To see where the band gap of Ge3N4 (P6_3/m) comes to 1.8 eV within 0.1 eV, I varied the share of Ge replaced by Si and calculated each case with PBE in GPAW. The settings available to me are 0, 33.3, 50, 83.3 and 100 %, and nothing in between.

The first calculation was at 33.3 %. It came out at 2.6 eV. Since the value was too high and one run says nothing about the direction, I checked 0 % too and found 1.8 eV. So 0 % is the answer, with 1.8 eV. I needed two runs to get there.